Which of 10 crystals that contain antimony has an estimated Vickers hardness of 5.4 GPa, to within 0.1 GPa? The estimated Vickers hardness is calculated with MACE-MPA-0 in MACE 0.3.16, one candidate at a time. From earlier calculations, the candidates have the following values of formation energy.

| candidate | formation energy (eV/atom) |
|---|---|
| Al2Ga3InSb4As2 (Cm) | -0.2066 |
| AlGaIn2Sb4 (Amm2) | -0.1364 |
| Al2Ga2Sb3As (P-4m2) | -0.1980 |
| GaIn5SbAs5 (Cm) | -0.2273 |
| Al2Ga3SbP4 (R3m) | -0.4149 |
| Al8SbAs4PN2 (Fmm2) | -0.4562 |
| Al2Ga3InSb6 (P31m) | -0.1607 |
| Ga3InSb3P (Pm) | -0.1559 |
| AlIn2Sb3 (P3m1) | -0.1198 |
| Ga8Sb3As3P2 (P3m1) | -0.2506 |

For crystals that contain antimony, earlier results link a higher formation energy with a lower estimated Vickers hardness in most cases. That trend steers the choice of candidate.

For Ga3InSb3P, the first candidate, the estimated Vickers hardness is 3.6 GPa. The result falls short. Choosing a lower formation energy leads to Al2Ga3SbP4 (-0.4149 eV/atom), which gives 5.4 GPa. Having found the crystal that meets the target, the search stops after two runs.